Our goal is a minimum direct gap of 3.9 eV, within 0.2 eV, and the candidates are 14 crystals of two elements. Each is calculated separately with vdW-DF-cx using VASP. It should be kept in mind that the geometries come from a prior relaxation with PBEsol.

We already have the mean atomic mass for all candidates, and it is listed below.

```
candidate    structure  mean atomic mass (u)
Sc2O3             R-3c                  27.6
In2O3             R-3c                  55.5
Al2O3             R-3c                  20.4
Ba5P4             Pnma                  90.1
Cr2O3             R-3c                  30.4
Ga3Fe         P4_2/mnm                  66.3
Y2O3              R-3c                  45.2
SiC             P6_3mc                  20.0
Ga2O3             R-3c                  37.5
BN         zinc blende                  12.4
TiO2            P3_221                  26.6
SiO2            rutile                  20.0
SnO2            rutile                  50.2
MgTe          wurtzite                  76.0
```

Earlier results for crystals of two elements show that those with a higher mean atomic mass mostly have a smaller minimum direct gap. This trend guides the choice of which candidate to try next.

Our first calculation is for BN, and it returns a minimum direct gap of 8.9 eV.

That result is too high, so a crystal with a higher mean atomic mass comes next: Ga3Fe, whose mean atomic mass is 66.3 u. It gives 0.6 eV.

A straight line through the last two results puts the target at a mean atomic mass of about 44.9 u. Of the candidates left, Y2O3 comes nearest, at 45.2 u, and it gives 4.7 eV.

If the last two results are joined by a straight line, the target falls at a mean atomic mass of about 49.3 u. The nearest candidate still available is SnO2, at 50.2 u, with a result of 1.0 eV.

The results gathered so far, read alongside the rule that steered the search, point to a mean atomic mass somewhere between 45.2 u and 50.2 u for the crystal we are looking for. None of the remaining candidates lies in that range, so the search stops here. Of all the crystals computed, Y2O3 came nearest, at 4.7 eV.